Setting pressure so that TiReS4 (P-3m1) has the wanted volume per atom

The aim is to find the pressure at which TiReS4 (P-3m1) has a volume per atom of 18.0 Å³, to within 0.1 Å³. The runs use rev-vdW-DF2 in VASP 6.6.1. We can only run the calculations at 0, 1, 2, 3 and 4 GPa.

The first run, at 4 GPa, gives 17.0 Å³. So far the result is too low. We know that pressure lowers the volume per atom, so the next run uses 2 GPa. It gives 17.6 Å³.

A linear estimate based on the last two runs gives 0.7 GPa. Next is 1 GPa, the closest available setting, with a result of 18.0 Å³. That is within the tolerance, and the search ends after three runs.

All runs so far are collected in the following table, in chronological order.

| pressure (GPa) | volume per atom (Å³) |
|---|---|
| 4 | 17.0 |
| 2 | 17.6 |
| 1 | 18.0 |